Using PBE in Quantum ESPRESSO, we go through 15 crystals of four elements one at a time, looking for a mean nearest-neighbour distance of 2.327 Å within 0.040 Å. Here are the candidates with their known mean atomic mass:

```
candidate           mean atomic mass (u)
KLi2AgF4 (I-4)                     29.61
SnPb3Te3S (P4/mmm)                144.40
CaRhSO2 (P4/mmm)                   41.41
Cs2CdHgH6 (Fm-3m)                  58.49
NaSr2ClO6 (Fm-3m)                  32.97
Zn4PTe2Br (Pmm2)                   78.45
YScInN3 (I4mm)                     48.45
AlGa2InAs4 (Pm)                    72.62
NbMoSi2Ge2 (Pm)                    65.05
TiSiN2O (Cm)                       23.99
Al7Sb2As2P3 (P1)                   48.23
LiAu2SbI6 (P4/m)                  128.40
Lu2GaInO6 (P-3m1)                  63.05
YAl10InN12 (P-1)                   26.73
ZrTiCS (R3m)                       45.79
```

We can use a trend from earlier results. For crystals of four elements, the mean nearest-neighbour distance is mostly larger where the mean atomic mass is higher.

The first candidate, Al7Sb2As2P3, comes out at 2.448 Å. Too high, so we move to a lower mean atomic mass and try CaRhSO2 (41.41 u), which gives 2.225 Å. Too low, so we move to a higher mean atomic mass and try ZrTiCS (45.79 u), which gives 2.317 Å. That matches 2.327 Å within the tolerance, so this crystal is our answer.